Which of 10 crystals that contain aluminium has a minimum direct gap of 4.4 eV, within 0.1 eV? The minimum direct gap is calculated with PBEsol+D3(BJ)-ATM in the unnamed code, one candidate at a time.

Earlier calculations provide the mean nearest-neighbour distance of each candidate, as listed below.

```
candidate,structure,mean nearest-neighbour distance (Å)
YAlO3,I4/mcm,1.95
Al3AsP2,P3m1,2.36
AlSb,zinc blende,2.64
Al4GaAs4P,R3m,2.41
LiAlO2,R-3m,1.95
YAlO3,R-3c,1.95
YAlO3,Imma,1.94
AlAs,zinc blende,2.44
AlGaIn2O6,P-6m2,1.95
YAlO3,cubic perovskite,1.98
```

Earlier results for crystals that contain aluminium show that those with a larger mean nearest-neighbour distance mostly have a smaller minimum direct gap, and this guides the choice among the candidates. For AlGaIn2O6, the first crystal examined, the result is 2.2 eV. Too low, then. Moving to a smaller mean nearest-neighbour distance leads to YAlO3 (Imma) (1.94 Å), for which the calculation returns 4.4 eV. This is the crystal the search was meant to find, and it took two runs to reach it.